Using B3LYP in VASP, we searched for the pressure at which the band gap of Al4As2PN (R3m) equalled 1.03 eV within 0.01 eV. Before these calculations, the crystal structures had been relaxed with r2SCAN. Calculations were limited to the settings 0, 3, 6 and 9 GPa.

At 6 GPa, the first calculation gave 0.99 eV. Too low, but one run alone did not reveal which way to move. A run at 3 GPa followed and gave 0.93 eV. From the last two runs, a linear estimate put the target at about 8.0 GPa. The nearest setting we could use was 9 GPa. It gave 1.03 eV. With the result inside the tolerance around the target of 1.03 eV, the search finished after three runs.